The task is to find which of 13 crystals that contain sulfur has a maximum zone-centre phonon frequency without LO shift of 443 cm⁻¹, to within 10 cm⁻¹. We work through the candidates one by one. The calculations use SevenNet-0 in SevenNet. We already have the mean nearest-neighbour distance for each candidate from earlier calculations. Here they are.

| candidate | structure | mean nearest-neighbour distance (Å) |
|---|---|---|
| MgSn4Se2S3 | Cm | 2.730 |
| Nd2TeS2 | P-3m1 | 2.912 |
| MnZn4S5 | P6_3mc | 2.364 |
| Li2TaNbS6 | R3 | 2.355 |
| KLiSO | P3m1 | 2.124 |
| LaYTi2S6 | Fm-3m | 2.491 |
| Ca3SnS | Pm-3m | 2.867 |
| Ga3SbS4 | I4/mmm | 2.758 |
| ZrS | rock salt | 2.625 |
| KVS2 | R3m | 2.624 |
| Zn4CdS5 | I-4m2 | 2.386 |
| Sn3Te2S | P-3m1 | 3.074 |
| Mg4Te2SeS | C2/m | 2.778 |

I used a trend from earlier results for crystals that contain sulfur. In these, a larger mean nearest-neighbour distance mostly comes with a lower maximum zone-centre phonon frequency without LO shift.

The first candidate is Nd2TeS2. Its maximum zone-centre phonon frequency without LO shift comes out as 221 cm⁻¹. The value is too low, so the next crystal needs a smaller mean nearest-neighbour distance. We try KVS2 (2.624 Å) and get 298 cm⁻¹. The result is below the target. The next candidate should have a smaller mean nearest-neighbour distance. We choose MnZn4S5, at 2.364 Å. It gives 299 cm⁻¹. This is too low. So we pick a crystal with a smaller mean nearest-neighbour distance: KLiSO, with 2.124 Å. It gives 814 cm⁻¹. Fitting a straight line to the last two results, we expect the target at a mean nearest-neighbour distance of about 2.297 Å. The best match left is Li2TaNbS6, with 2.355 Å. This gives 448 cm⁻¹. That matches the target of 443 cm⁻¹ within the tolerance. The search ends with this crystal.